**Finding the biaxial strain in the (11-20) plane that gives CsClO3 (R3m) the volume per atom we want**

To find the biaxial strain in the (11-20) plane at which the volume per atom of CsClO3 (R3m) comes to 21.733 Å³ (within 0.040 Å³), I did a series of PBE calculations with VASP 6.6.1. Runs are possible at -1.5, -0.75, 0, +0.75 and +1.5 % and at no setting in between.

At −1.5 %, the first result was 21.137 Å³. With the current value too low, and given that stretching a crystal usually gives it more volume, the sensible next step was 0 %. It produced 21.552 Å³. A straight line through the last two runs reaches the target at about +0.65 %. The nearest setting available is +0.75 %, which gave 21.761 Å³. That was close enough, so the search ended after three runs.